**Search over share of Li replaced by Ag for a chosen density of states near the Fermi level of Li (Cmcm)**

This search looks for the share of Li replaced by Ag that brings the density of states near the Fermi level of Li (Cmcm) to 0.307 states/eV per atom, to within 0.004 states/eV per atom, using PBE calculations in VASP 6.6.1. The set of permitted settings is limited to 0, 50, 75 and 100 %.

Starting at 100 %, the run returns 0.276 states/eV per atom. With the first run at an end of the range and its value too low, only one direction is left to explore. The workflow continues with 75 %: 0.296 states/eV per atom.

A straight line through the last two runs reaches the target at about 61 %. The nearest available setting is 50 %, which gives 0.306 states/eV per atom. This is within the tolerance of the target, and the search ends after three runs.